This search runs through 16 crystals of four elements one by one. It stops at a density of 6.362 g/cm³, within 0.200 g/cm³. All calculations use PBE+D3(BJ) in GPAW 26.7.0.

Each candidate's mean atomic mass is listed below. No calculation is needed for it.

```
candidate           mean atomic mass (u)
MgCdNF (P3m1)                      42.43
YNbTe2Se2 (P-6m2)                  99.16
TaMoAs2I2 (Cm)                    113.42
Cs2InAgCl6 (Fm-3m)                 70.12
HfTaTe2S2 (P2/m)                  113.13
TaBi2SbI2 (P-6m2)                 162.41
ZrHfSe2S2 (Cm)                     81.96
TiWTe2Se2 (P-6m2)                 107.47
GaInTeSe (P6_3mc)                  97.78
Al3InBi2Sb2 (Fmm2)                107.16
ZrPbI2O2 (P4mm)                    97.37
HfSnTeSe3 (Cm)                    110.29
TaSn2Se3S3 (P3m1)                  83.50
ZrHf3Se5S3 (P3m1)                  93.14
ReSnTe2S2 (P-6m2)                 104.04
Sb6Te4Se3S2 (Cm)                  102.80
```

The choice is guided by earlier results for crystals of four elements. There, a higher mean atomic mass usually means a higher density.

The first candidate is ZrHf3Se5S3. Its density comes out at 6.653 g/cm³. Too high. TaSn2Se3S3, with a lower mean atomic mass of 83.50 u, comes next. It yields 6.176 g/cm³. The result matches 6.362 g/cm³. This crystal is the answer.